Crystals of space group P4/mmm screened for a given shear modulus

Among 15 crystals of space group P4/mmm, one with a shear modulus of 17.2 GPa, within 3.0 GPa, was sought. Each candidate was calculated in turn with PET-OMat-S in UPET 0.3.1.

The table below lists the volume per atom of each candidate, taken from earlier calculations.

```
candidate  volume per atom (Å³)
HfVSiC                    14.36
VW2MoSi8                  13.45
FeRu6Sb                   14.22
Al2CoRu                   12.66
W2SiN                     13.20
CaFe2PbO6                 11.69
K2InAuI6                  42.06
NiPt2Re                   14.35
Mg2ZnPd                   17.00
GePb3Se4                  28.44
Mn3Zn2Ga                  13.59
Fe6Ni5Pt                  11.73
NiMo                      13.12
Fe5Ni4Pt                  11.83
Mn3FeNi4                  12.00
```

Among crystals of space group P4/mmm, earlier results had shown that the shear modulus was mostly lower where the volume per atom was larger. The candidates were picked with this in mind. Al2CoRu came first and gave a shear modulus of 102.0 GPa. The value was above the target. A larger volume per atom was needed, and GePb3Se4, at 28.44 Å³, gave 23.9 GPa. Too high, so the search moved to a larger volume per atom, choosing K2InAuI6 at 42.06 Å³. It gave 6.4 GPa. The search ended without a match. From the results so far and the rule that guided the search, the wanted crystal was expected to have a volume per atom between 28.44 Å³ and 42.06 Å³, but none of the untried candidates fell in that range. The closest result was that of GePb3Se4, at 23.9 GPa.